**Finding the right pressure for the Fermi velocity of Li2CuBi (Heusler)**

We looked for the pressure that brings the Fermi velocity of Li2CuBi (Heusler) to 7.74 ×10⁵ m/s, with a tolerance of 0.05 ×10⁵ m/s, using PBEsol in GPAW. The runs were limited to 0, 4, 8, 12 and 16 GPa, so no other settings were available to us.

The first run, at 0 GPa, gives 7.35 ×10⁵ m/s.
The value from the first run, at the extreme setting, was too low. With only one direction left to go, we moved on to 8 GPa. This run gave 7.98 ×10⁵ m/s.
Drawing a straight line through the last two results puts the target near 5.0 GPa, so we ran the closest available setting, 4 GPa, and got 7.71 ×10⁵ m/s.
We stopped here, since this result is within the tolerance. In total the search took three runs.